Target: a band gap of 3.68 eV for ZrHfO4 (Cmmm), within 0.01 eV. Variable: pressure. Method: PBEsol in VASP. The settings at which a run can be performed are 0, 4, 8 and 12 GPa, and no intermediate values are available.

The search starts at 8 GPa, which gives 3.74 eV. Since the value is too high and its dependence on the setting is not yet known, a second run is made at 0 GPa. It gives 3.61 eV. A straight line through the two latest results gives about 4.3 GPa. The nearest setting that can be used is 4 GPa. It gives 3.68 eV. The value is within the tolerance. The search ends.